This search runs through 9 crystals that contain antimony, one LDA calculation in CP2K 2026.2 at a time, until a maximum zone-centre phonon frequency without LO shift of 364 cm⁻¹, within 7 cm⁻¹, turns up.

From earlier calculations, the bulk modulus of each candidate is known. The values are as follows.

```
candidate,bulk modulus (GPa)
Al4SbAs3 (Pmm2),69
InSbAsN (P3m1),76
Ca3SbCl3 (Pm-3m),39
GaIn3Sb4 (P-43m),49
AlIn3Sb3P (R3m),53
AlGa2Sb2As (P3m1),60
ScSbSe3 (R3m),43
Al2Ga2SbAs3 (Pm),69
AgBiSbI (R3m),41
```

Earlier results for crystals that contain antimony show that those with a higher bulk modulus mostly have a higher maximum zone-centre phonon frequency without LO shift as well. This trend guides the choice of candidates.

1. The search starts with GaIn3Sb4. Its maximum zone-centre phonon frequency without LO shift is 197 cm⁻¹.
2. Since the value lies below the target, we choose Al4SbAs3 for its higher bulk modulus, 69 GPa. Its result is 380 cm⁻¹.
3. Since the value lies above the target, we choose AlGa2Sb2As for its lower bulk modulus, 60 GPa. Its result is 361 cm⁻¹.

After three runs, AlGa2Sb2As delivers 361 cm⁻¹ and meets the target.